# Search among crystals that contain ruthenium for a target density of states near the Fermi level

Which of 10 crystals that contain ruthenium has a density of states near the Fermi level of 0.857 states/eV per atom, within 0.030 states/eV per atom? The density of states near the Fermi level is calculated for one candidate at a time with LAK in VASP. Structure relaxation was done separately, with r2SCAN, before these calculations. For all candidates, the mean atomic mass is known beforehand:

```json
[
  {"candidate": "Nb3Ru4Mo (Pmmm)", "mean atomic mass (u)": 97.37},
  {"candidate": "TiTaRu2 (P4/mmm)", "mean atomic mass (u)": 107.74},
  {"candidate": "PtRu9 (P-6m2)", "mean atomic mass (u)": 110.47},
  {"candidate": "TiPtRu2Si4 (Pm)", "mean atomic mass (u)": 69.68},
  {"candidate": "ZrRu2N3 (P-3m1)", "mean atomic mass (u)": 55.90},
  {"candidate": "Ba2ZrRuO6 (P4/mmm)", "mean atomic mass (u)": 56.29},
  {"candidate": "NiRuGe2 (Pmc2_1)", "mean atomic mass (u)": 76.26},
  {"candidate": "RuWN (P4/nmm)", "mean atomic mass (u)": 99.64},
  {"candidate": "RuO2 (I4_1/amd)", "mean atomic mass (u)": 44.36},
  {"candidate": "NbRu6Mo (P4/mmm)", "mean atomic mass (u)": 99.41}
]
```

Trend from earlier results, limited to crystals that contain ruthenium: higher mean atomic mass, mostly higher density of states near the Fermi level. Candidates are picked accordingly.

First calculated: NiRuGe2, at 0.233 states/eV per atom.

This is too low, so the next candidate has a higher mean atomic mass: PtRu9, with 110.47 u. It gives 0.852 states/eV per atom.

This is the crystal sought, and the search ends.